**A crystal with a given estimated Vickers hardness among crystals of space group P-43m**

This section looks for an estimated Vickers hardness of 8.1 GPa among 9 crystals of space group P-43m, with a tolerance of 0.5 GPa. Calculations use PBE in VASP 6.6.1 and are done one by one. Earlier calculations give the mean nearest-neighbour distance for each candidate. These values are listed below.

```
candidate	mean nearest-neighbour distance (Å)
In4PN3	2.2626
Si7Sn	2.4127
GaAl3N4	1.9141
Ga4Sb3As	2.5969
Ga4P3N	2.1852
Si4Ge3C	2.1641
In4AsN3	2.2826
SiC7	1.6346
In4P3N	2.3805
```

Among crystals of space group P-43m, earlier results link a larger mean nearest-neighbour distance to a lower estimated Vickers hardness in most cases. We use this to choose.

GaAl3N4 is calculated first. The estimated Vickers hardness is 17.4 GPa. To bring the value down, a crystal with a larger mean nearest-neighbour distance is chosen. This is Si4Ge3C (2.1641 Å), which gives 9.9 GPa. From a straight line through the last two points, the target lies near a mean nearest-neighbour distance of 2.2241 Å. We take In4PN3, at 2.2626 Å, and get 6.3 GPa. A straight line through the last two results puts the target at a mean nearest-neighbour distance of about 2.2134 Å. Of those left, Ga4P3N is nearest, with 2.1852 Å. It gives 8.5 GPa. This meets the target of 8.1 GPa. The search ends here.